A screen of crystals of space group P6_3/mmc by electronic permittivity

The target is an electronic permittivity of 2.729, within 0.200. There are 12 crystals of space group P6_3/mmc to choose from. Candidates are calculated one by one, using r2SCAN in the unnamed plane-wave code.

The table below shows the band gap for each candidate. These values come from earlier calculations.

| candidate | band gap (eV) |
|---|---|
| LiScO2 | 4.344 |
| AlN | 4.030 |
| AlCuSe2 | 1.296 |
| CsCaBr3 | 4.814 |
| AlAuS2 | 1.967 |
| LiAlS2 | 2.408 |
| Ba3BPO3 | 1.758 |
| ScAuO2 | 2.240 |
| LiTaO2 | 2.133 |
| NaTaO2 | 1.828 |
| YCuO2 | 2.979 |
| KTaO2 | 1.534 |

Earlier results for crystals of space group P6_3/mmc show a trend. Those with a larger band gap mostly have a lower electronic permittivity. This guides the choice.

ScAuO2 is calculated first. The result is 6.613.

That is too high. So the next crystal should have a larger band gap. The choice is CsCaBr3, with a band gap of 4.814 eV. It gives 2.775.

The result for CsCaBr3 is 2.775. That is within the tolerance. The search ends after two runs.